## Biaxial strain in the (0001) plane required for a target strain normal to the plane in AlCuC2O6 (R-3)

This record addresses the following question: at which biaxial strain in the (0001) plane does the strain normal to the plane of AlCuC2O6 (R-3) reach -1.46 %, within 0.20 %? The answer is determined by calculations with WC in SIESTA. Calculations are available only at the following settings: -1.5, -0.75, +0.75 and +1.5 %.

A first calculation at -1.5 % gives 1.71 %. As a crystal that is stretched in a plane usually gets thinner across it, and the value obtained so far was too high, the search continued with +0.75 %. The result was -0.82 %.

A straight line through the last two runs reaches the target at about +1.32 %. The nearest available setting is +1.5 %, which gives -1.57 %. This is within the tolerance, and the search ends here.